Selection of a crystal with a given longitudinal speed of sound from crystals of space group I-4m2 that contain carbon

Using UPET and PET-OMAD-S, the longitudinal speed of sound is calculated for candidates from a set of 12 crystals of space group I-4m2 that contain carbon, one at a time, until a value within 0.20 km/s of 4.80 km/s is found. Earlier calculations give the following values of volume per atom for the candidates.

\begin{tabular}{lr}
\hline
candidate & volume per atom (Å³) \\
\hline
Si5C & 16.343 \\
Si3GeC2 & 13.195 \\
TiNbCN & 10.261 \\
WMoC & 12.249 \\
Nb2Ge2SnC & 19.914 \\
Si2Ge2SnC & 18.808 \\
GeSn3C2 & 19.511 \\
Ge4SnC & 20.311 \\
TaNb2VC4 & 10.513 \\
W2Si3C5 & 11.316 \\
TiTaNb2C4 & 10.733 \\
TiSi2C3 & 11.217 \\
\hline
\end{tabular}

Among crystals of space group I-4m2 that contain carbon, a larger volume per atom has mostly gone with a lower longitudinal speed of sound in earlier results. The next candidate is chosen on this basis.

For TiSi2C3, the first crystal calculated, the longitudinal speed of sound comes out as 9.23 km/s. The value is too high. Ge4SnC, with its larger volume per atom of 20.311 Å³, is calculated next and yields 4.59 km/s. Linear estimate: target at volume per atom ≈ 19.899 Å³. Nearest remaining candidate: Nb2Ge2SnC, volume per atom 19.914 Å³. Result: 3.92 km/s. Contrary to the guiding assumption, Nb2Ge2SnC gives a value further from the target. Volume per atom alone does not account for the result. Further candidates are calculated. To raise the result, Si2Ge2SnC is chosen, whose volume per atom is smaller (18.808 Å³). Its value is 5.19 km/s. A straight line through the last two results puts the target at a volume per atom of about 19.148 Å³. Of the remaining candidates, GeSn3C2 (19.511 Å³) comes nearest. It gives 4.90 km/s. The result agrees with the target of 4.80 km/s within the tolerance. This crystal is therefore the one sought, found after five runs.